This brief seeks the share of Te replaced by Se that brings the lattice parameter a of SnTe2 (single layer) to 3.9105 Å within 0.0100 Å, using PBE in VASP. The available settings are limited to 0, 33.3, 50, 83.3 and 100 %.

The first run, at 50 %, gives 4.0082 Å.

The value is too high. With only one run the direction is unknown, so a second run follows at 33.3 %, giving 4.0549 Å.

Drawing a straight line through the last two results gives about 85 %, so the next run is at 83.3 %, the nearest setting. It gives 3.9152 Å.

That is close enough to 3.9105 Å, and the search finishes here.